This search targets a minimum direct gap of 5.7 eV (within 0.1 eV) among 14 crystals of four elements. I calculate candidates one by one with HSEsol in VASP. For the crystal structures, I relied on a prior relaxation performed with PBEsol.

Below, the candidates are listed with their mean atomic mass, which is already known.

```
candidate	mean atomic mass (u)
Ba2TaBiO6 (Fm-3m)	76
Sc2CuAgCl8 (P-4)	45
AlIn2Cu3O6 (P-3m1)	45
Al2AsPO8 (I-4)	24
Ca4SbPO (I4mm)	47
Sc2AlGaO6 (Cm)	28
Sc3Zn2GaO8 (R-3m)	33
YAl2GaN4 (P-42m)	34
HfTiPb2O6 (R3m)	74
CdPb2SeS2 (P3m1)	112
PbBiClO2 (Cmcm)	97
BeCdSeS (P3m1)	58
HfTiPb2O6 (I4mm)	74
Mg2CrMoO8 (Amm2)	27
```

In earlier results for crystals of four elements, candidates with a higher mean atomic mass mostly showed a smaller minimum direct gap. I choose the next candidate accordingly. I start with Ca4SbPO, whose minimum direct gap comes out as 2.0 eV. Too low. A crystal with a lower mean atomic mass comes next, namely Al2AsPO8 at 24 u, which gives 6.6 eV. A straight line through the last two results puts the target at a mean atomic mass of about 28 u. Of the remaining candidates, Sc2AlGaO6 (28 u) comes closest and gives 5.7 eV. The value agrees with 5.7 eV within the tolerance, so this crystal is the answer to the search.